Which of 14 crystals that contain aluminium has a Young's modulus of 114.82 GPa, within 7.00 GPa? The Young's modulus is calculated with r2SCAN in VASP, one candidate at a time.

From earlier calculations we already know the volume per atom of every candidate. These values are collected in the following table.

| candidate | volume per atom (Å³) |
|---|---|
| ScAl (CsCl type) | 19.174 |
| AlAs (P4_2/mnm) | 23.943 |
| Al3P2N (P3m1) | 16.845 |
| Sc3AlC (Pm-3m) | 18.340 |
| HgAl2Se4 (spinel) | 23.072 |
| Al2Pt (antifluorite) | 17.123 |
| AlIn2As3 (P3m1) | 26.514 |
| LaSc2AlN4 (P2/m) | 12.781 |
| AlB3As4 (Amm2) | 16.048 |
| AlInAs2 (P3m1) | 25.545 |
| Sc4AlN5 (I4/m) | 10.893 |
| NbAl (Cmmm) | 16.820 |
| AlGa2InSb4 (Cm) | 30.533 |
| Al2PN (Pmc2_1) | 14.709 |

We can be guided by a trend seen before in crystals that contain aluminium: those with a larger volume per atom mostly have a lower Young's modulus.

The first candidate is AlGa2InSb4, and its Young's modulus comes out as 76.45 GPa. The value falls short, which points to a crystal with a smaller volume per atom. For AlIn2As3 (volume per atom 26.514 Å³) the calculation yields 84.76 GPa. From a straight line through the last two results we estimate a volume per atom of 11.976 Å³. The nearest candidate left is LaSc2AlN4, with 12.781 Å³, giving 239.38 GPa. Drawing a straight line through the last two points, we expect the target near a volume per atom of 23.844 Å³. The closest remaining candidate is AlAs, at 23.943 Å³, which yields 62.68 GPa. A straight line through the last two results puts the target at a volume per atom of about 20.649 Å³. Of the remaining crystals, ScAl comes nearest (19.174 Å³), and it gives 117.41 GPa. The result fits the target of 114.82 GPa, so this is the crystal we wanted. In all, the search took five runs.